## What biaxial strain in the (001) plane brings W3MoTe4Se4 (Pm) to the wanted in-plane stress

We look for the biaxial strain in the (001) plane that brings the in-plane stress of W3MoTe4Se4 (Pm) to 2.27 GPa, allowing a deviation of 0.50 GPa. Each run uses rev-vdW-DF2 in VASP. The available settings are -3, -1.5, +1.5 and +3 %, and no other values can be run.

A first run is made at +3 %, and it gives 4.53 GPa.

The value so far is too high. Since more stretching needs more tensile stress, the next setting to try is +1.5 %, which gives 2.47 GPa.

Since this value lies within the tolerance, no further run is needed.